**Matching a desired band gap within crystals of space group P-4**

Using GPAW 26.7.0 at the PBEsol level, we calculate the band gap of 12 crystals of space group P-4 one at a time until a value of 3.433 eV, within 0.090 eV, is found.

The table below gives the formation energy of each candidate, taken from previous calculations.

\begin{tabular}{lr}
\hline
candidate & formation energy (eV/atom) \\
\hline
ZnSiAsP & -0.24 \\
NaLi3Ga4S8 & -1.00 \\
Al2CuAgCl8 & -1.21 \\
Ti3SnTe8 & -0.41 \\
Si3SnSe8 & -0.37 \\
La2Y2ScAl3O12 & -3.39 \\
ZnHgSiSe2S2 & -0.48 \\
Ge3SnSe8 & -0.24 \\
Sc2CuAgCl8 & -1.51 \\
MgZn8SnO10 & -1.51 \\
TaNb2PO10 & -2.55 \\
Hf3SnSe8 & -0.74 \\
\hline
\end{tabular}

For crystals of space group P-4, earlier data suggest that the band gap is mostly smaller where the formation energy is higher, which is used to direct the search.

We begin with TaNb2PO10, for which the band gap is 2.828 eV.

With the value too low, a lower formation energy is sought, and La2Y2ScAl3O12 (-3.39 eV/atom) is selected. It returns 3.492 eV.

The result agrees with 3.433 eV within the tolerance, so this crystal is the one sought.